Screening crystals of space group R3m for a given maximum zone-centre phonon frequency without LO shift

We search 15 crystals of space group R3m for a maximum zone-centre phonon frequency without LO shift of 435.09 cm⁻¹, within 20.00 cm⁻¹. Each candidate is calculated in turn with HSE06 in the unnamed plane-wave code.

Earlier calculations give the mean nearest-neighbour distance of each candidate. The table lists these values.

```
candidate   mean nearest-neighbour distance (Å)
ZnSnAsP                                    2.47
BiSb                                       2.99
Ti7TaC4                                    2.09
GaMo2C                                     2.26
BaZn2Ni                                    2.66
GeTe                                       2.81
ZnInAsSe                                   2.51
CuGePS                                     2.23
Al2In3P5                                   2.45
V2GaC                                      2.17
MgSnAsP                                    2.51
BaNiCu2                                    2.59
CdSnPb2Se4                                 2.98
CdSnAsP                                    2.53
ScZnAsSe                                   2.51
```

Among crystals of space group R3m, earlier results link a larger mean nearest-neighbour distance to a lower maximum zone-centre phonon frequency without LO shift in most cases. This guides the search.

First comes ZnInAsSe. Its result is 234.70 cm⁻¹.

The result is too low. We turn to a smaller mean nearest-neighbour distance and choose CuGePS (2.23 Å). It yields 426.01 cm⁻¹.

The crystal matches the target within the tolerance. The search ends.